### Finding the strain along [100] under uniaxial stress at which BN (Fmm2) reaches a set mean nearest-neighbour distance

Search over strain along [100] under uniaxial stress for BN (Fmm2). Target mean nearest-neighbour distance: 1.4244 Å within 0.0020 Å. Each run is an LDA calculation in CP2K 2026.2. The available settings are -2.4, -1.2, 0, +1.2 and +2.4 %. No others can be run.

The search starts at +2.4 %, which gives 1.4384 Å. Current value: too high. Since stretching a crystal usually moves its atoms apart, the search moves toward +1.2 %. The run at +1.2 % gives 1.4380 Å. Not far enough yet. Going on to -1.2 % gives 1.4281 Å. A straight line through the last two runs reaches the target at about -2.1 %. The nearest available setting is -2.4 %. It gives 1.4189 Å. Result: no available setting fits. The target of 1.4244 Å falls between -2.4 % and -1.2 %. Neither result is within the tolerance. Best result: -1.2 %, with 1.4281 Å. A straight line between the two would hit the target near -1.7 %.

The table below gives every run described above, in order.

| strain (%) | mean nearest-neighbour distance (Å) |
|---|---|
| 2.4 | 1.4384 |
| 1.2 | 1.4380 |
| -1.2 | 1.4281 |
| -2.4 | 1.4189 |